### How I found the thickness of a film with (0001) faces for a chosen minimum direct gap in Li3Sb (P6_3/mmc)

Here the goal is a minimum direct gap of 1.57 eV for Li3Sb (P6_3/mmc), to within 0.02 eV, by adjusting the thickness of a film with (0001) faces. I did the calculations with PW91 in FLEUR. Before these calculations, the geometries had already been relaxed with PBE. I can only run the calculations at 4.2, 8.3, 12.5 and 16.7 Å, so the answer has to come from one of those settings.

At 4.2 Å the first calculation gives 1.29 eV. A run at one limit of the range gave a value that is too low. The search can only move inward from there. Next comes 12.5 Å, with a result of 1.56 eV. That is within the tolerance, so I stopped there.